Y2O3 (P2_1/m): setting the density by share of Y replaced by In

The question is which share of Y replaced by In brings the density of Y2O3 (P2_1/m) to 5.5 g/cm³, within 0.1 g/cm³. Calculations with SevenNet-0 in SevenNet answer it. The set of possible settings is limited to 0, 12.5, 50, 75 and 100 %.

The first run, at 0 %, gives 5.3 g/cm³.

The first setting lay at the edge of the range. The resulting value was too low. The search could only continue in one direction. It continued with 12.5 %. The value there is 5.5 g/cm³. This matches the target within the tolerance. The search ends here.